For GaAlN2 (P3m1), the biaxial strain in the (0001) plane is sought at which the band gap comes to 2.339 eV, within 0.020 eV. Each run is a calculation with PBEsol in GPAW. Prior to these calculations, all structures were relaxed with PBE. The set of settings at which calculations were possible is limited to 0, +1.2, +2.4 and +3.6 %.

A first run is made at 0 %, giving 2.429 eV.

A value that is too high at an extreme setting leaves only one direction open. Accordingly, +2.4 % was examined next, and it gave 2.193 eV.

A linear estimate from the last two runs places the target near +0.9 %. The closest setting that can be used is +1.2 %, and there the value is 2.343 eV.

The result is therefore within the tolerance, and the search concludes.

The runs described above are collected in the following table, in the order in which they were carried out.

```
strain (%),band gap (eV)
0,2.429
2.4,2.193
1.2,2.343
```